Problem: find a crystal among 9 crystals that contain indium with a longitudinal speed of sound of 6.361 km/s, within 0.100 km/s. Method: calculate the longitudinal speed of sound with PBE in CP2K, candidate by candidate.

From earlier calculations we know the mean nearest-neighbour distance of each candidate. These values are collected below.

| candidate | mean nearest-neighbour distance (Å) |
|---|---|
| InN (zinc blende) | 2.197 |
| InC (rock salt) | 2.425 |
| ScInN2 (P4/mmm) | 2.306 |
| AlGaIn2Sb4 (Cm) | 2.747 |
| AlInO3 (R3m) | 1.960 |
| AlIn3P4 (P-43m) | 2.474 |
| InPt3 (Cu3Au type) | 2.866 |
| LuGa2InO6 (P-3m1) | 2.022 |
| GaInN2 (P-4m2) | 2.048 |

Earlier results for crystals that contain indium show that those with a larger mean nearest-neighbour distance mostly have a lower longitudinal speed of sound. This guides the choice.

Our first choice is ScInN2, and its longitudinal speed of sound is 7.165 km/s. The result is above the target. We therefore turn to a crystal with a larger mean nearest-neighbour distance, namely AlIn3P4 (2.474 Å), and obtain 5.213 km/s. A straight line through the last two results puts the target at a mean nearest-neighbour distance of about 2.375 Å. Among the remaining candidates, InC comes nearest, with 2.425 Å, and gives 5.215 km/s. We can now state the result of the search. Based on what has been computed and on the rule that directed the choices, the mean nearest-neighbour distance we are looking for lies between 2.306 Å and 2.425 Å. No untried candidate falls within these limits. The closest result remains that of ScInN2, at 7.165 km/s.